Adjustment of biaxial strain in the (001) plane to set the strain normal to the plane of YScGaN3 (Imm2)

This section determines, by PBEsol calculations in VASP 6.6.1, the biaxial strain in the (001) plane that brings the strain normal to the plane of YScGaN3 (Imm2) to 2.1 % within 0.2 %. The set of permitted settings is restricted to -3, -1.5, +1.5 and +3 %.

Starting at -1.5 %, the result is 0.9 %. It is known that a crystal that is stretched in a plane usually gets thinner across it. With the present value too low, the next run uses -3 % and gives 2.0 %. The deviation from 2.1 % is within the tolerance. The search is complete after two runs.